This search finds the strain along [001] under uniaxial stress for which LiCl (rock salt) reaches a transverse strain of -0.302 %, with a tolerance of 0.040 %. Runs use PBEsol in VASP. Permitted settings for the runs are -1.6, -0.8, +0.8 and +1.6 %. Intermediate values are not available.

Run 1 is at +0.8 %: -0.193 %. The value is too high. Since a crystal that is stretched in one direction usually shrinks across it, the next run uses +1.6 %, which gives -0.377 %. Look at +0.8 % and +1.6 %. No other setting lies between them. The target of -0.302 % falls between their results. But both results miss the tolerance. So the search ends with +1.6 % as the closest, at -0.377 %. Drawing a straight line between the two results gives about +1.27 %.